The goal is an electron affinity of 1.903 eV, to within 0.040 eV, among 10 films that contain tellurium. Candidates are calculated one after another with PBE in CP2K 2026.2. The calculations use structures relaxed previously with PBEsol. The band gap of each candidate is known from earlier calculations:

```
candidate	crystal structure	film	band gap (eV)
BaLiTeF(100)	P4/nmm	8.9 Å	1.97
InTe(101)	I4/mcm	8.1 Å	0.22
Pb3TeSeS(11-20)	P3m1	4.3 Å	1.54
Cd2TeSe(11-20)	P3m1	6.7 Å	1.84
SnPbTeSe(11-20)	R3m	8.8 Å	0.76
GaInTe5(100)	I-4	11.9 Å	0.96
Sc2Sb2Te5Se(010)	Cm	8.0 Å	0.33
Sn2TeSe(11-20)	R-3m	4.3 Å	1.01
Cd4Te2SeS(010)	Cm	11.0 Å	1.26
Ge4SnTe3Se2(010)	Cm	4.1 Å	0.70
```

Earlier results for films that contain tellurium show that those with a larger band gap mostly have a smaller electron affinity. This guides the choice of candidates. The first candidate is Ge4SnTe3Se2(010), with an electron affinity of 3.871 eV. The result is above the target. We move to a larger band gap and take BaLiTeF(100) (1.97 eV), which gives 1.877 eV. That is the crystal sought. Search complete after two runs.